**Finding the biaxial strain in the (0001) plane at which MgZn5O6 (P3m1) reaches a target mean nearest-neighbour distance**

Using LAMMPS 22 Jul 2025 with rigid-ion Morse, we search for the biaxial strain in the (0001) plane that gives MgZn5O6 (P3m1) a mean nearest-neighbour distance of 1.958 Å, accepting any result within 0.001 Å of this value. Only the settings -1, 0, +1 and +2 % are admissible in the runs, which means that the search proceeds over these values alone.

The search opens with a run at 0 %, which gives 1.965 Å. As the current result is too high and stretching a crystal usually moves its atoms apart, the search continues on the side this indicates, with −1 %. That run gives 1.959 Å. That is close enough to the target, so the search stops at this point, having taken two runs.